## Screening of crystals of space group Pmm2 for a wanted mean nearest-neighbour distance

To identify which of 14 crystals of space group Pmm2 reaches a mean nearest-neighbour distance of 2.09 Å, within 0.03 Å, the candidates are calculated in turn with WC in SIESTA. Values of the mean atomic mass are known for all candidates and are summarised below.

```
candidate    mean atomic mass (u)
Sr2TaBiO6                    66.1
HfTi3Si2Ge2                  65.4
Al2In2AsP3                   56.4
Mg2Zn2Te3Se                  80.1
TiWO5                        44.5
Pb4TeSe2S                   143.3
Fe2Co2Ni3Pd                  64.0
TiNbW2C4                     69.6
GaIn3N4                      58.8
GaIn3As4                     89.2
GaIn3SbP3                    78.6
TaWC2                        97.2
GaAl3N4                      25.8
ZrHf2GeO8                    54.1
```

Earlier results for crystals of space group Pmm2 show that a higher mean atomic mass mostly goes with a larger mean nearest-neighbour distance. This is used to guide the choice.

1. A mean nearest-neighbour distance of 1.84 Å is obtained for the first candidate, TiWO5.
2. Too low a value is obtained, so the search moves to a higher mean atomic mass. For Sr2TaBiO6, with 66.1 u, the result is 2.09 Å.

The crystal sought is thus found after two runs.